**Pressure required for a target lattice parameter a in Co2RuSi6 (P-3m1)**

The pressure at which Co2RuSi6 (P-3m1) has a lattice parameter a of 3.670 Å (tolerance 0.007 Å) is determined from a series of PET-OMat-S calculations with UPET. Calculations are available only at 0, 5, 10 and 20 GPa.

The search begins at 0 GPa with a result of 3.799 Å. The result is too high. The next setting, 5 GPa, was taken on the side indicated by the fact that pressure usually shortens the lattice parameters. It gave 3.763 Å.

A straight line through the last two runs reaches the target at about 17.9 GPa. The nearest available setting is 20 GPa, which gives 3.667 Å. This is within the tolerance of the target, and the search ends.

All runs described above are listed below in the order in which they were carried out.

\begin{tabular}{lr}
\hline
pressure (GPa) & a (Å) \\
\hline
0 & 3.799 \\
5 & 3.763 \\
20 & 3.667 \\
\hline
\end{tabular}